To identify a crystal with a density of 7.2 g/cm³ (tolerance 0.1 g/cm³) among 9 crystals that contain selenium, candidates were calculated sequentially with MACE-MPA-0+D3(BJ) in MACE. The table below gives the mean atomic mass for each candidate.

\begin{tabular}{lrr}
\hline
candidate & structure & mean atomic mass (u) \\
\hline
Ga2Se2S3 & C2/m & 56 \\
NbAu3Te3Se & R3m & 143 \\
Lu2GaInSe6 & P-6m2 & 101 \\
MgCd4Te2Se3 & R3m & 97 \\
CaSn3SeS3 & P4/mmm & 71 \\
Sb2SeSI2 & Pmc2\_1 & 101 \\
Cd2TeSe & R3m & 108 \\
Ga2In2Te2SeS & Cm & 92 \\
AlIn3Se4 & P3m1 & 86 \\
\hline
\end{tabular}

Earlier results show that densities of crystals that contain selenium mostly rise with their mean atomic masses. The choice of candidates follows this.

The search starts with MgCd4Te2Se3, which gives 5.2 g/cm³.

Too low. Moving to a higher mean atomic mass, the next run is NbAu3Te3Se (mean atomic mass 143 u), with a result of 8.7 g/cm³.

The result exceeds the target. The next candidate has a lower mean atomic mass: Cd2TeSe (108 u), which gives 5.6 g/cm³.

The search terminates here, after three runs, with no crystal found. The current results, read against the search rule, indicate a mean atomic mass between 108 u and 143 u for the wanted crystal. No remaining candidate has a mean atomic mass within these limits. The closest computed value was 8.7 g/cm³, for NbAu3Te3Se.